Which of 8 crystals of space group Immm has an effective hole mass of 1.7 mₑ, within 0.1 mₑ? The effective hole mass is calculated with PBE in SIESTA, one candidate at a time. Minimum direct gap for each candidate, from earlier calculations:

```
candidate  minimum direct gap (eV)
SiGe2SnO8                    1.414
Sc2AlN3                      1.617
Na3Ag2F5                     1.422
Rb2PtS2                      1.768
YGa2N3                       0.646
HfSiGe2O8                    1.822
YSc2In2N5                    1.009
Y2InN3                       1.407
```

For crystals of space group Immm, earlier results link a larger minimum direct gap mostly to a larger effective hole mass. The next candidate is picked accordingly. Start with YSc2In2N5: 0.5 mₑ. Below the target, so a larger minimum direct gap is needed: Rb2PtS2, at 1.768 eV, gives 1.4 mₑ. Too low. Next is HfSiGe2O8, whose minimum direct gap is larger (1.822 eV). Result: 1.7 mₑ. This crystal is therefore the answer, found after three runs.